The task here is to find, among 14 crystals that contain antimony, a crystal whose effective electron mass is 0.20 mₑ within 0.03 mₑ. Each candidate is calculated in turn with PBE in ABINIT.

The table below lists the minimum direct gap of each candidate, as known from earlier calculations.

```
candidate    structure  minimum direct gap (eV)
TaSbO5          Pmc2_1                     2.10
Al3SbAs2          P3m1                     0.58
B6Sb              R-3m                     2.33
SbF3             Fm-3m                     3.44
Cs3Sb            Fm-3m                     0.99
Al2SbP             R3m                     0.36
AlBSbP            P3m1                     1.09
BSb        zinc blende                     2.52
K5AuSb2           R-3m                     1.02
AgSbS2            C2/c                     1.48
Li2ScSbS4         C2/m                     1.45
Sr2YSbO6         Fm-3m                     3.58
Sr2AlSbO6        Fm-3m                     1.94
ScPb2SbO6        Fm-3m                     2.68
```

To guide the choice, we rely on earlier results for crystals that contain antimony: in these, a larger minimum direct gap is mostly found together with a larger effective electron mass. We begin with AgSbS2, whose effective electron mass comes out at 0.60 mₑ. To bring the value down, the next candidate is Al2SbP, with a smaller minimum direct gap, namely 0.36 eV. Its result is 0.15 mₑ. The linear estimate from the last two results is a minimum direct gap of about 0.48 eV. Among the remaining crystals, Al3SbAs2, with 0.58 eV, is nearest, and its value is 0.09 mₑ. With Al3SbAs2 the value moves away from the target, which shows that the minimum direct gap is not the only factor. We carry on with the search. To raise the value, the next candidate is Cs3Sb, with a larger minimum direct gap, namely 0.99 eV. Its result is 0.15 mₑ. If the value changed linearly with the minimum direct gap, the target would lie at about 1.33 eV. Of the candidates still open, Li2ScSbS4 (1.45 eV) is the closest, and it gives 0.90 mₑ. A straight line through the last two results puts the target at a minimum direct gap of about 1.02 eV. Of the candidates left, K5AuSb2 comes nearest, at 1.02 eV, and it gives 0.19 mₑ. The result agrees with the target within the tolerance, so the search ends with this crystal.